Calculations with PBEsol (unnamed code) were used to establish which pressure brings the Fermi velocity of In (I4/mmm) to 15.36 ×10⁵ m/s, with a tolerance of 0.02 ×10⁵ m/s. Runs are restricted to 0, 0.5, 1 and 2 GPa.

The search begins at 0 GPa, where the result is 15.11 ×10⁵ m/s.

Here the opening run sat at a limit of the range and came out too low. The search therefore turns to the remaining side, where 1 GPa gives 15.36 ×10⁵ m/s.

That is close enough to 15.36 ×10⁵ m/s, and the search concludes after two runs.